At which biaxial strain in the (010) plane does the in-plane stress of Zr3HfN4 (Cmmm) reach 7.063 GPa, within 0.800 GPa? We answer this with PBE calculations in VASP 6.6.1. We can only run the calculations at -1.6, -0.8, +0.8 and +1.6 %.

We start at -0.8 % and get -5.179 GPa. So far the result is too low. We know that more stretching needs more tensile stress, so the next run uses +0.8 %. It gives 4.642 GPa.

We keep going in the same direction, to +1.6 %, since the last step did not go far enough. The result is 8.802 GPa. The target of 7.063 GPa lies between the results for +0.8 % and +1.6 %, which are neighbouring settings, but neither result is within the tolerance. The closest is +1.6 %, with 8.802 GPa. A straight line between the two results reaches the target at about +1.27 %.